Of 8 crystals of space group P6/mmm, the one whose elastic constant C44 equals 169.83 GPa to within 5.00 GPa is to be identified. Calculations are done singly, with r2SCAN using the unnamed plane-wave code. For each candidate, the formation energy is available from earlier work and is summarised here.

| candidate | formation energy (eV/atom) |
|---|---|
| TiNbB4 | -0.954 |
| YB2 | -0.642 |
| ZrHfBe10 | -0.260 |
| LaAg3B2 | 0.427 |
| CaPd5 | -0.381 |
| CaCu5 | -0.113 |
| IrSn | -0.173 |
| ThLaRu6B4 | -0.499 |

Earlier results for crystals of space group P6/mmm show that those with a higher formation energy mostly have a lower elastic constant C44. This trend guides the choice of candidates here.

For IrSn, the first candidate, the calculation gave 71.99 GPa. The value lies below the target. The next calculation was for YB2, which has a lower formation energy (-0.642 eV/atom), and the result was 167.98 GPa. This identifies the crystal in question, and no further candidates were examined.